## Which of the crystals of two elements has the wanted bulk modulus

We look for a crystal with a bulk modulus of 119 GPa, allowing 7 GPa, among 13 crystals of two elements. One candidate at a time is calculated with PBE in VASP.

For each candidate, the volume per atom is already known from previous calculations:

<table>
<tr><th>candidate</th><th>volume per atom (Å³)</th></tr>
<tr><td>TaCr (Cmmm)</td><td>15.1</td></tr>
<tr><td>SnC (rock salt)</td><td>13.8</td></tr>
<tr><td>Ta3C2 (R3m)</td><td>12.9</td></tr>
<tr><td>YN (rock salt)</td><td>14.7</td></tr>
<tr><td>InAg3 (Cu3Au type)</td><td>19.0</td></tr>
<tr><td>ZrZn3 (Fm-3m)</td><td>16.5</td></tr>
<tr><td>In2O3 (P-3m1)</td><td>13.0</td></tr>
<tr><td>SiO2 (C222_1)</td><td>15.8</td></tr>
<tr><td>FePt3 (Cu3Au type)</td><td>14.9</td></tr>
<tr><td>HfAl (P4/mmm)</td><td>18.8</td></tr>
<tr><td>SiSn2 (P3m1)</td><td>30.7</td></tr>
<tr><td>LuAu (CsCl type)</td><td>22.1</td></tr>
<tr><td>NaPt2 (cubic Laves)</td><td>18.1</td></tr>
</table>

For crystals of two elements, previous results suggest a simple guide: where the volume per atom is larger, the bulk modulus is mostly lower. The candidates are picked with this in mind.

1. We begin with SiSn2. Its bulk modulus comes out as 47 GPa.
2. Because this is too low, we try LuAu, which has a smaller volume per atom (22.1 Å³), and obtain 95 GPa.
3. The last two points, on a straight line, reach the target at a volume per atom near 17.8 Å³. The nearest candidate still untried is NaPt2 (18.1 Å³), which gives 124 GPa.

This crystal meets the target of 119 GPa, and the search stops after three runs.